For ScInO3 (R3c), the minimum direct gap should reach 3.14 eV, give or take 0.02 eV. The setting varied is the pressure, and each run uses PBEsol in VASP. Runs are available only at the following settings: 0, 3, 6, 9 and 12 GPa.

The first run, at 0 GPa, gives 2.82 eV. Since the first value, taken at one end of the available settings, was too low, the remaining candidates all lie on a single side. Next comes 6 GPa, and it gives 3.00 eV.

A linear estimate from the last two runs points to about 10.7 GPa. The run is made at 12 GPa, the nearest available setting, and yields 3.15 eV. That is within the tolerance of the target, so the search ends after three runs in total.